## Search over strain along [0001] under uniaxial stress for a prescribed band gap of Cs2HF (R-3m)

The aim is to find the strain along [0001] under uniaxial stress at which the band gap of Cs2HF (R-3m) reaches 3.45 eV, within 0.01 eV. This is determined by calculations with r2SCAN+rVV10 in VASP 6.6.1. The atomic positions and cell parameters were fixed at the result of a preceding relaxation with PBE. Runs can be carried out at -1.2, 0, +1.2 and +2.4 % only.

At 0 %, the starting point, the calculation returns 3.53 eV. This is too high. Since a single run does not show in which direction to move, a second run is made at +2.4 %, giving 3.45 eV. This result is within the tolerance, and the search ends after two runs.